Search over biaxial strain in the (100) plane for a target density in AlGa5P6 (Cm)

The aim is to find the biaxial strain in the (100) plane for which AlGa5P6 (Cm) has a density of 3.761 g/cm³, with a tolerance of 0.010 g/cm³. Each run is a calculation with PBE in VASP. Keep in mind that runs exist for -1, 0, +1 and +2 % only.

Starting at 0 %, we obtain 3.726 g/cm³.
At this point the result is too low. It is known that stretching a crystal usually lowers its density. The search therefore continues with −1 %, and the value becomes 3.785 g/cm³.
Neither −1 % nor 0 %, which are adjacent settings, gives a result within the tolerance, although 3.761 g/cm³ falls between their results. Of the two, −1 % is closer, with 3.785 g/cm³. A linear estimate places the crossing at about −0.6 %.